Search for a target volume per atom among crystals of space group I-4

This section searches 12 crystals of space group I-4 for one whose volume per atom is 10.904 Å³, within 0.700 Å³. Each candidate is calculated separately with r2SCAN in the unnamed code.

For each candidate, the mean atomic mass is known in advance. The values are:

| candidate | mean atomic mass (u) |
|---|---|
| ZnBeGe2N4 | 34 |
| LiGa2AgSe4 | 71 |
| CdGe2SnP4 | 63 |
| BeAg2SnSe4 | 82 |
| CdCu2SnTe4 | 109 |
| LiAgB2O4 | 25 |
| CdAgAuSiS4 | 72 |
| MnAlCdAgO4 | 46 |
| Mg4BeSe5 | 50 |
| BaSrAgSbO6 | 55 |
| BaCaW2S8 | 67 |
| ZrHfTiGeO8 | 43 |

For crystals of space group I-4, a higher mean atomic mass has in earlier results usually been accompanied by a larger volume per atom. The next candidate was selected accordingly.

Starting with CdAgAuSiS4, the calculated value is 22.057 Å³.

To lower the result, a candidate with a lower mean atomic mass is selected: ZnBeGe2N4 (34 u), giving 10.235 Å³.

As the result lies within the tolerance, the search ended with this crystal.